For Cu3AsSe4 (I-42m), the mean nearest-neighbour distance is to be brought to 2.4222 Å, within 0.0005 Å, by varying the strain along [100] under uniaxial stress. Calculations with PBE in VASP supply the values. Only the settings -1.5, 0, +1.5 and +3 % can be computed.

Starting at 0 %, the calculation returns 2.4213 Å.

The current result is too low, and stretching a crystal usually moves its atoms apart. This points to +1.5 % as the next setting. The run there gives 2.4239 Å. The results for 0 % and +1.5 %, two neighbouring settings, enclose the target of 2.4222 Å, yet neither is within the tolerance. No setting is found. The best available is 0 %, with 2.4213 Å. Linear interpolation between the two suggests about +0.5 %.